Goal: find the strain along [100] under uniaxial stress that brings the maximum atomic spin moment of MnCoNi2 (Pmmm) to 2.81 μB within 0.01 μB, using PBEsol calculations in VASP 6.6.1. For this check, calculations are possible at -3, -2, -1 and 0 % only, and I cannot add intermediate settings.

A first calculation at 0 % yields 2.85 μB.

The first run was at the end of the setting range, and its value was too high. With only one direction left, I moved to −1 %, which gave 2.81 μB.

This value is acceptable, and I stopped the search.